## Finding the share of Si replaced by Ge that gives Si (I4/mmm) a chosen volume per atom

Which share of Si replaced by Ge gives Si (I4/mmm) a volume per atom of 21.2 Å³, within 0.2 Å³? Runs with r2SCAN in VASP 6.6.1 settle it. Runs are possible only at the following settings: 0, 25, 62.5, 87.5 and 100 %.

First run: 25 %, result 21.8 Å³. Too high. One point gives no direction, so the next run is at 87.5 %, with 23.7 Å³.

A linear estimate from the last two runs puts the target near 5 %. The closest setting, 0 %, gives 21.2 Å³. This meets the target of 21.2 Å³ within the tolerance, and the search ends after three runs.